## Screening crystals that contain carbon by density

Search among 11 crystals that contain carbon for a density of 4.54 g/cm³, within 0.40 g/cm³. Each candidate is calculated separately with PBE, using VASP.

The following table lists the mean atomic mass of the candidates, which is known beforehand.

| candidate | structure | mean atomic mass (u) |
|---|---|---|
| CaCO3 | R3m | 20.02 |
| HfC2 | P6/mmm | 67.50 |
| Zr2HfCN2 | C2 | 66.83 |
| MoSiC2 | P6_3mc | 37.01 |
| ZrSi4SnC4 | Imm2 | 37.03 |
| Si2CSO | Cc | 23.25 |
| K4PbTeC | R3m | 71.89 |
| Hf2VC3 | P2_1/m | 73.99 |
| CaIn2C2 | P2/m | 58.75 |
| Si2C | P-3m1 | 22.73 |
| TiTa4NbC2N4 | P3m1 | 78.72 |

Within crystals that contain carbon, earlier results show that candidates with a higher mean atomic mass mostly have a higher density. The next candidate is chosen accordingly. The first candidate is Zr2HfCN2. Its density comes out at 9.03 g/cm³. The value is above the target. The next candidate, ZrSi4SnC4, has a lower mean atomic mass of 37.03 u and yields 4.62 g/cm³. The tolerance is met, and the search ends with this crystal.